Determination of the pressure that gave Ti4Al3CoCu8 (P4/mmm) the wanted maximum atomic spin moment

The objective was a maximum atomic spin moment of 1.699 μB (tolerance 0.005 μB) for Ti4Al3CoCu8 (P4/mmm), adjusted through the pressure. Runs were done in the unnamed plane-wave code with r2SCAN+rVV10. Structural relaxation had been done separately, with r2SCAN. The calculations could be set up at 0, 4, 8, 12 and 16 GPa and at no other settings.

The first run, at 0 GPa, gave 1.810 μB. Since the first run was already at the limit of the range and gave too high a value, the remaining settings all lay in one direction. 4 GPa was selected next. Result: 1.775 μB. The last two runs, joined by a straight line, indicated about 12.7 GPa. At 12 GPa, the closest available, the result was 1.715 μB. A linear estimate from the last two results put the target at about 14.1 GPa. The run was made at 16 GPa, the closest setting, and gave 1.689 μB. The search was closed with no setting inside the tolerance. Results for 12 GPa and 16 GPa, which were neighbours in the available set, lay on either side of 1.699 μB. 16 GPa gave the closer value, 1.689 μB. A straight-line fit between them reached the target at approximately 14.5 GPa.